At which biaxial strain in the (0001) plane does the density of states near the Fermi level of HfV2SiC2 (P3m1) reach 0.715 states/eV per atom, within 0.007 states/eV per atom? Calculations with PBE in Quantum ESPRESSO answer this. Runs could be performed at -3.6, -2.4, -1.2 and 0 % and at no other settings.

A first calculation at 0 % gives 0.607 states/eV per atom.

With the first run placed at the extreme end of the range and its result too low, the search could only move in one direction. −2.4 % was therefore tried next, giving 0.720 states/eV per atom.

The target is reached at −2.4 %, which gives 0.720 states/eV per atom.